# Locating the strain along [110] under uniaxial stress at which SiO2 (I-42d) attains a prescribed band gap

This section follows a search for the strain along [110] under uniaxial stress that gives SiO2 (I-42d) a band gap of 6.431 eV, within 0.006 eV, the band gap being calculated with r2SCAN in the unnamed code. The search is confined to the settings 0, +1, +2 and +3 %, since these are the only ones at which a run can be made.

A first calculation at +2 % yields 6.475 eV. As the result is too high and one run is not enough to tell the direction, we try +3 % next, which gives 6.429 eV. That is close enough to 6.431 eV, so no further run is needed. If one interpolates between the runs, the value of exactly 6.431 eV corresponds to about +2.96 %.